PBEsol calculations in Quantum ESPRESSO are used to find the number of layers at which the minimum direct gap of AlHO2 (Cmc2_1) equals 4.421 eV to within 0.003 eV. The structures were not relaxed with the method used for these calculations. They come from an earlier relaxation with r2SCAN+D3(BJ). Runs are available at 1, 2, 3 and 5 layers and at no other settings.

We begin at 1 layer and obtain 4.244 eV.

With the starting setting at the edge of what is available and its result below the target, the search can only proceed in one direction. It moves to 3 layers, where the calculation returns 4.422 eV. This is within the tolerance, so the search is complete.